### Search over share of Se replaced by S for a chosen band gap of Ga2TeSe (single layer)

The band gap of Ga2TeSe (single layer) was to be brought to 0.983 eV, within 0.030 eV, by choosing the share of Se replaced by S. Each run used PBEsol in GPAW. Runs were possible only at 0, 33.3, 66.7 and 100 %.

The first run, at 0 %, gave 1.262 eV. Since the opening run sat at the edge of the available settings and came out too high, only one direction was left to search. 33.3 % followed and returned 1.150 eV.

The result moved toward the target but fell short. A run further on, at 66.7 %, gave 1.029 eV. The value approached the target without reaching it, so 100 % was tried next. It returned 0.900 eV. The search ended without a match. Neighbouring settings 66.7 % and 100 % bracketed 0.983 eV, yet both missed the tolerance. 66.7 % came nearest with 1.029 eV, and a straight line between the two results crossed the target near 79 %.